Target: Debye temperature of InP (zinc blende) equal to 386.45 K, within 7.00 K. The share of In replaced by Ga needed is found from PBEsol calculations in VASP 6.6.1. Runs are possible only at the following settings: 0, 25, 50, 75 and 100 %.

Starting at 0 %, a value of 292.49 K is found. With the first value too low and the first setting already at the edge of the range, all remaining candidates lie on one side. The run at 25 % followed, giving 320.77 K.

The last two runs, joined by a straight line, put the target near 83 %. At 75 %, the nearest available setting, 387.59 K is obtained. The value is within the tolerance, and the search was stopped here, after three runs.

The runs described above are tabulated below in order of execution.

```
share replaced (%)  elastic Debye temperature (K)
0                                          292.49
25                                         320.77
75                                         387.59
```